Which of the crystals of the Cu3Au type that contain indium has the wanted lattice parameter a

PBE calculations in VASP 6.6.1 are used to find, among 9 crystals of the Cu3Au type that contain indium, one with a lattice parameter a of 5.0654 Å. A result within 0.0500 Å counts as a match. Candidates are calculated one by one.

The table below gives the known mean atomic mass of every candidate.

| candidate | mean atomic mass (u) |
|---|---|
| InO3 | 40.7 |
| In3Se | 105.9 |
| InPt3 | 175.0 |
| In3O | 90.1 |
| InB3 | 36.8 |
| InAg3 | 109.6 |
| La3In | 132.9 |
| InH3 | 29.5 |
| ScIn3 | 97.4 |

Earlier results for crystals of the Cu3Au type that contain indium show that a higher mean atomic mass mostly goes with a larger lattice parameter a. This guides the choice of candidates.

The first run is for ScIn3. Its lattice parameter a is 4.5394 Å. The value falls short. Moving to a higher mean atomic mass, the next candidate is La3In (132.9 u). It gives 5.0714 Å. That is close enough to 5.0654 Å. This crystal is the one looked for.